Sn4Se3S5 (P3m1): which biaxial strain in the (0001) plane gives a mean nearest-neighbour distance of 2.667 Å, to within 0.002 Å? Calculations with PET-OMat-S+D3(BJ) in UPET 0.3.1 should answer this. Calculations are limited to the settings 0, +1, +2 and +3 %.

Began at +1 % and got 2.645 Å. The result is too low, and stretching a crystal usually moves its atoms apart. Moved to +2 % accordingly, which gives 2.656 Å. A straight line through the last two runs reaches the target at about +3.0 %. Nearest available setting is +3 %, which gives 2.666 Å. Inside the tolerance, so search finished. Total: three runs.